Using DSH in VASP, we calculate the band gap of 13 crystals that contain aluminium one by one until a value of 3.14 eV, within 0.20 eV, is found. The geometries were taken from a preceding relaxation with HSE06. For all candidates, the mean atomic mass is known in advance, as given in the following table.

| candidate | structure | mean atomic mass (u) |
|---|---|---|
| AlGaTeS2 | Imm2 | 57.69 |
| InAlSb2 | P3m1 | 96.33 |
| AlSb | zinc blende | 74.37 |
| AlGaTeS2 | Pmm2 | 57.69 |
| InAlN2 | P3m1 | 42.45 |
| AlInAs2 | P3m1 | 72.91 |
| LaAlCu2O4 | C2/m | 44.62 |
| ZnAlAsSe | R3m | 61.56 |
| YAlO3 | cubic perovskite | 32.78 |
| AlInP2 | P3m1 | 50.94 |
| ZnAlSbSe | R3m | 73.27 |
| AlBN2 | R3m | 16.45 |
| Zn3Al3Sb2AsSe3 | Cm | 69.37 |

Earlier results for crystals that contain aluminium show a tendency for the band gap to be smaller when the mean atomic mass is higher. This is used to guide the selection.

We start with AlBN2, which gives 5.19 eV. The value exceeds the target, so we turn to a higher mean atomic mass and calculate LaAlCu2O4 (44.62 u), which yields 3.23 eV. This value agrees with the target of 3.14 eV within the tolerance, so this crystal is the one looked for.